To pin down the pressure at which InBN2 (R3m) had a lattice parameter a of 3.069 Å, within 0.003 Å, a series of PBE runs was made in CP2K. Only a fixed set of settings was available for the simulations: 0, 2, 4 and 8 GPa.

Starting at 0 GPa, the calculation returned 3.103 Å. The value so far was too high. Since pressure usually shortens the lattice parameters, the next run used 2 GPa, which gave 3.086 Å. A linear estimate from the last two runs put the target near 4.0 GPa, so the run was made at 4 GPa, the closest setting available. It gave 3.070 Å. That was close enough to 3.069 Å, and the search ended after three runs.

The table that follows records all the runs in the order they took place.

| pressure (GPa) | a (Å) |
|---|---|
| 0 | 3.103 |
| 2 | 3.086 |
| 4 | 3.070 |